To find out at which biaxial strain in the (001) plane the density of ReMoTe2S2 (Imm2) equals 7.90 g/cm³ within 0.01 g/cm³, a series of PBEsol runs was made in VASP. The available runs cover -1.6, -0.8, 0, +0.8 and +1.6 %, and nothing in between or beyond.

A first calculation at 0 % comes out at 7.80 g/cm³. So far the result is too low. We know that stretching a crystal usually lowers its density, so the search moves to -1.6 %. That run gives 7.92 g/cm³.

The target lies between the results at -1.6 % and 0 %, so the next run is at -0.8 %, in between. It gives 7.86 g/cm³. Between the neighbouring settings -1.6 % and -0.8 % the result passes the target of 7.90 g/cm³, but both miss it by more than the tolerance. So no setting fits. The closest one is -1.6 %, with 7.92 g/cm³, and a straight line between the two results crosses the target at about -1.33 %.